We determine the biaxial strain in the (001) plane at which KGdIr2Se6 (P4/mmm) attains a mean nearest-neighbour distance of 2.663 Å to within 0.001 Å, using PET-OMat-S in UPET 0.3.1. No setting other than -1.2, 0, +1.2 and +2.4 % can be sampled.

At 0 %, the initial calculation yields 2.658 Å.
The value obtained so far is too low. It is known that stretching a crystal usually moves its atoms apart, so the search moves to +1.2 % and obtains 2.663 Å.
No further adjustment is required, as this result meets the tolerance.